Searching crystals of space group P3m1 that contain sulfur for a chosen mean nearest-neighbour distance

The aim is to find, among 9 crystals of space group P3m1 that contain sulfur, one with a mean nearest-neighbour distance of 2.53 Å, within 0.01 Å. Candidates are calculated one after another with r2SCAN+D3(BJ) in GPAW.

For each candidate, the mean atomic mass is already available:

<table>
<tr><th>candidate</th><th>mean atomic mass (u)</th></tr>
<tr><td>TaReTe2S2</td><td>114.4</td></tr>
<tr><td>WMoSe3S</td><td>91.5</td></tr>
<tr><td>ZnHgSeS</td><td>94.3</td></tr>
<tr><td>ZnBeS2</td><td>34.6</td></tr>
<tr><td>PtTeS</td><td>118.2</td></tr>
<tr><td>PtSeS</td><td>102.0</td></tr>
<tr><td>In4TeSe2S</td><td>97.1</td></tr>
<tr><td>Mg3HgSe2S2</td><td>61.9</td></tr>
<tr><td>W4TeSe4S3</td><td>106.3</td></tr>
</table>

For crystals of space group P3m1 that contain sulfur, earlier results show that the mean nearest-neighbour distance is mostly larger where the mean atomic mass is higher. This helps in choosing which candidate to try.

The search starts with PtSeS, which gives 2.45 Å. Too low. The search moves to a higher mean atomic mass and takes TaReTe2S2 (114.4 u). Its result is 2.53 Å. With 2.53 Å, TaReTe2S2 meets the target. In total, two runs were made.